# Crystals of four elements: screening for a target minimum optical phonon frequency

We calculate the minimum optical phonon frequency of 14 crystals of four elements one by one with PET-OMat-S in UPET 0.3.1 until one reaches 19 cm⁻¹ within 4 cm⁻¹. The table shows the bulk modulus of every candidate, taken from earlier calculations.

| candidate | bulk modulus (GPa) |
|---|---|
| Be3HgSe2S2 (R3m) | 65.74 |
| TaNb3As2N2 (Pmm2) | 219.04 |
| HfTaNbC3 (Imm2) | 276.12 |
| Ti2TaAl11Ni2 (P4mm) | 113.47 |
| Ti3CrMoN5 (I4mm) | 266.67 |
| HfNb2WN2 (P4mm) | 226.21 |
| CoPdRu2Si8 (R3m) | 152.37 |
| In3AsPN (P3m1) | 62.84 |
| CrW3CN3 (Pm) | 338.04 |
| Mg2Hg2TeSe3 (R3m) | 39.53 |
| La2CrAlO6 (R-3) | 173.10 |
| TiWCN (R3m) | 292.03 |
| K4BeAsP (R3m) | 16.39 |
| RbNaNbSe2 (P3m1) | 22.31 |

For crystals of four elements, earlier results show that the minimum optical phonon frequency mostly rises with the bulk modulus, with a higher bulk modulus giving a higher minimum optical phonon frequency. This steers the search. The search begins with TaNb3As2N2. Its minimum optical phonon frequency is 76 cm⁻¹. The last value lies above the target, so the next candidate needs a lower bulk modulus. We choose Be3HgSe2S2 (65.74 GPa), which gives 27 cm⁻¹. A linear estimate from the last two results suggests a bulk modulus of roughly 40.71 GPa. The closest remaining candidate is Mg2Hg2TeSe3, with 39.53 GPa, whose calculation yielded 18 cm⁻¹. With this result the crystal matches 19 cm⁻¹, and the search stops after three runs.